Using GPAW 26.7.0 with PBE, we search for the biaxial strain in the (0001) plane at which the density of ZnCdSeS (P3m1) equals 4.891 g/cm³ to within 0.010 g/cm³. Calculations can be run only at the settings -1, 0, +1 and +2 %.

The first run, at +1 %, gives 4.802 g/cm³. We know that stretching a crystal usually lowers its density. With the current value too low, this points to -1 % as the next setting, and the run there gives 4.933 g/cm³.

If we draw a straight line through the last two results, it meets the target near -0.4 %. We therefore run at 0 %, the closest available setting, and obtain 4.867 g/cm³. Since the neighbouring settings -1 % and 0 % give results on either side of the target of 4.891 g/cm³, and both fall outside the tolerance, the search cannot succeed with the settings available. The nearer result belongs to 0 %, at 4.867 g/cm³. Linear interpolation between the two suggests a setting of about -0.4 %.